Tuning the transverse strain of In6Se7 (P2_1/m) by strain along [100] under uniaxial stress

For In6Se7 (P2_1/m), the transverse strain depends on the strain along [100] under uniaxial stress. Using SevenNet-0 in SevenNet 0.13.0, we search for the strain along [100] under uniaxial stress that gives 0.682 %, within 0.070 %. Consider only -2, -1, +1 and +2 %, since runs at any other setting are not possible here.

The run at +1 % returns -0.337 %. The current result is too low. It is known that a crystal that is stretched in one direction usually shrinks across it. The search therefore moves to -1 %, which gives 0.357 %. A straight line through the last two runs reaches the target at about -1.9 %. The nearest available setting is -2 %, which gives 0.729 %. The result is within the tolerance of the target value, so no further run is needed. The search took three runs.